Calculations with PW91 in SIESTA serve to establish the biaxial strain in the (0001) plane at which MgZnO2 (P3m1) attains an in-plane stress of −2.19 GPa, within 0.20 GPa. The available runs are restricted to the settings -1, -0.5, +0.5 and +1 %.

The first run, at +1 %, gives 1.75 GPa. It is known that more stretching needs more tensile stress. With the present value too high, the appropriate next setting is −0.5 %, and it gives −1.09 GPa.

Drawing a straight line through the two most recent results gives about −1.08 % for the target. The run at −1 %, the nearest available setting, gives −2.05 GPa. This lies within the tolerance, and the search is complete after three runs.